# How to screen films with (100) faces for a target work function

In this example, the question is which of 8 films with (100) faces has a work function of 4.284 eV, within 0.050 eV. We calculate the work function for one candidate at a time, using PBE in GPAW.

Since the mean nearest-neighbour distance of each candidate was calculated earlier, we can list it right away:

\begin{tabular}{lrrr}
\hline
candidate & crystal structure & film & mean nearest-neighbour distance (Å) \\
\hline
TiW(100) & P2\_1/m & 5.5 Å & 2.620 \\
Ir2B3(100) & C2/m & 5.2 Å & 1.964 \\
PtSi(100) & Pnma & 8.5 Å & 2.406 \\
Al2Ru(100) & I4/mmm & 6.3 Å & 2.551 \\
TiMoSi2Ge2(100) & C2 & 4.2 Å & 2.565 \\
LuZrSb(100) & I4/mmm & 8.5 Å & 3.045 \\
TaAs(100) & I4\_1md & 5.2 Å & 2.582 \\
Cu2AgSn(100) & P2\_1/m & 10.0 Å & 2.646 \\
\hline
\end{tabular}

For films with (100) faces, earlier results show a common pattern: when the mean nearest-neighbour distance is larger, the work function is mostly smaller. Let's use that to pick candidates.

As a first try, PtSi(100) gives 4.927 eV. That is too high, so next is a crystal with a larger mean nearest-neighbour distance: Cu2AgSn(100), at 2.646 Å. It gives 4.298 eV. Here we have found the crystal we wanted, after two runs.